### Sifting through films with (11-20) faces for a given ionisation energy

The search here runs through 10 films with (11-20) faces, looking for an ionisation energy of 5.06 eV within 0.04 eV. Each candidate is calculated in turn with PBEsol, using GPAW. Before these calculations, the crystal structures had been relaxed with PBE.

Earlier calculations already give the band gap of each candidate, as the table shows.

| candidate | crystal structure | film | band gap (eV) |
|---|---|---|---|
| Mg3TeSeS(11-20) | P3m1 | 8.6 Å | 2.227 |
| GaAlP2(11-20) | P3m1 | 5.8 Å | 1.142 |
| AlGaSbP(11-20) | R3m | 8.3 Å | 0.914 |
| GaInAs2(11-20) | R3m | 4.2 Å | 1.508 |
| MnCdS2(11-20) | R3m | 4.1 Å | 0.603 |
| CdHgS2(11-20) | R3m | 10.5 Å | 0.937 |
| MgCdSe2(11-20) | P3m1 | 8.6 Å | 1.984 |
| GaInSbP(11-20) | R3m | 6.4 Å | 0.235 |
| Bi(11-20) | R-3m | 6.9 Å | 0.206 |
| AlInSbAs(11-20) | R3m | 6.6 Å | 0.348 |

Earlier results for films with (11-20) faces show that those with a larger band gap mostly have a higher ionisation energy as well, which helps guide the choice. First up is MgCdSe2(11-20), with a result of 6.11 eV. Since the value is above the target, MnCdS2(11-20) follows, its band gap of 0.603 eV being smaller. It returns 4.84 eV. A straight line through the last two results puts the target at a band gap of about 0.842 eV. Of the candidates left, AlGaSbP(11-20) comes nearest (0.914 eV), and it gives 5.06 eV. This is the crystal the search was looking for, found after three runs.